This experiment searches 11 crystals of three elements for a density of 5.46 g/cm³, with a tolerance of 0.20 g/cm³. The density of each candidate is obtained separately with AM05 in Quantum ESPRESSO.

Below is the known mean atomic mass of every candidate.

| candidate | mean atomic mass (u) |
|---|---|
| YAlO3 (I4/mcm) | 32.78 |
| Zr3HfS8 (P-43m) | 59.05 |
| Nb3MoN4 (P-6m2) | 53.84 |
| HfMoN2 (P-6m2) | 75.61 |
| YNbO4 (P-4m2) | 40.97 |
| YCoO3 (R-3c) | 39.17 |
| AlCuO2 (R-3m) | 30.63 |
| GaB2P3 (Imm2) | 30.71 |
| Cu2PbS2 (I4/mmm) | 79.68 |
| SnPbTe2 (R-3m) | 145.28 |
| TiNbRu2 (P4/mmm) | 85.73 |

Earlier work on crystals of three elements shows that a higher mean atomic mass is mostly found together with a higher density, and this is used to direct the search.

1. The first candidate is YCoO3, and its density comes out at 6.53 g/cm³.
2. Since the value lies above the target, AlCuO2 is chosen for its lower mean atomic mass of 30.63 u. Its result is 5.49 g/cm³.

This crystal is therefore the one sought, and no further candidates are examined.